This search varies the strain along [001] under uniaxial stress for MgAlInO4 (Imma). The target transverse strain is 0.777 %, within 0.080 %. Each run is a calculation with SevenNet-0+D3(BJ) in SevenNet 0.13.0. Only the settings -2, -1, +1 and +2 % can be computed.

Start at +2 %. The run gives -0.751 %.
The value so far is too low. Since a crystal that is stretched in one direction usually shrinks across it, the next setting is +1 %. It gives -0.382 %.
The last two runs define a straight line. It meets the target near -2.1 %. The closest setting is -2 %, which gives 0.801 %.
This is close enough. The search stops.